**Among zirconium-doped crystals that contain iridium, one crystal with the wanted change in volume per atom**

This search covers 8 zirconium-doped crystals that contain iridium. The target is a change in volume per atom of 1.05 %, within 0.04 %, calculated with PBEsol in the unnamed plane-wave code for one candidate at a time.

Values of distance to the site's neighbours from prior calculations are available for all candidates:

| candidate | crystal structure | defect | mean distance to neighbours (Å) |
|---|---|---|---|
| IrO2 | P4_2/mnm | Zr-doped, cell of 24 atoms | 2.051 |
| TiIr3 | Cu3Au type | Zr-doped, cell of 32 atoms | 2.762 |
| Ti2PtIrSi4 | Pm | Zr-doped, cell of 32 atoms | 2.647 |
| Sc4Ir7Si6 | Im-3m | Zr-doped, cell of 34 atoms | 2.857 |
| NbIr | P4/mmm | Zr-doped, cell of 32 atoms | 2.856 |
| Ir | fcc | Zr-doped, cell of 27 atoms | 2.721 |
| LaIr3Ge2 | P6/mmm | Zr-doped, cell of 36 atoms | 3.366 |
| Sc4Zn2CuIr | R-3m | Zr-doped, cell of 32 atoms | 2.810 |

Among zirconium-doped crystals that contain iridium, a larger distance to the site's neighbours has in earlier results mostly gone with a smaller change in volume per atom. The search makes use of this.

The search begins with Zr-doped LaIr3Ge2. Its change in volume per atom is calculated as −0.78 %.

The value lies below the target. The next candidate has a smaller distance to the site's neighbours: Zr-doped Ir, at 2.721 Å, which gives 1.26 %.

From a straight line through the last two points, a distance to the site's neighbours of about 2.787 Å is expected to meet the target. Zr-doped Sc4Zn2CuIr comes closest at 2.810 Å and gives 0.28 %.

The last two results, joined by a straight line, point to a distance to the site's neighbours near 2.740 Å. The closest remaining candidate, Zr-doped TiIr3 (2.762 Å), gives 1.04 %.

This lies within the tolerance of the target, and the crystal is the one looked for. The search ends after four runs.